### Exercise: a search through crystals of two elements for a chosen density

In this exercise, we search 9 crystals of two elements for one with a density of 4.61 g/cm³, to within 0.40 g/cm³. Each candidate is calculated separately with PBE in VASP.

For every candidate, the mean atomic mass is known in advance. Here are the values:

| candidate | mean atomic mass (u) |
|---|---|
| SiP2 (Pnnm) | 30 |
| GaO2 (P2_1/c) | 34 |
| NbIr3 (Cu3Au type) | 167 |
| ZnC (P2_13) | 39 |
| ZnSe2 (R-3m) | 74 |
| ZrS (P1) | 62 |
| Ta2N (P6/mmm) | 125 |
| Mg2C3 (Fmm2) | 17 |
| Si2C3 (P1) | 18 |

Earlier results for crystals of two elements show that those with a higher mean atomic mass mostly have a higher density. We use this to guide the choice.

The first candidate is Mg2C3, and its density comes out as 2.53 g/cm³. The value is too low, so we choose ZnC, which has a higher mean atomic mass of 39 u. The calculation gives 6.00 g/cm³. A linear estimate gives a mean atomic mass of about 30 u for the target. The nearest remaining candidate is SiP2 (30 u), which gives 3.08 g/cm³. We need a higher result, which points to a higher mean atomic mass. GaO2, with 34 u, gives 5.37 g/cm³. The search ends here without a hit. The rule that guided it, combined with what we computed, points to a mean atomic mass somewhere from 30 u to 34 u. There is no untried candidate in that interval, so we stop. For the record, the closest result was the one for GaO2, at 5.37 g/cm³.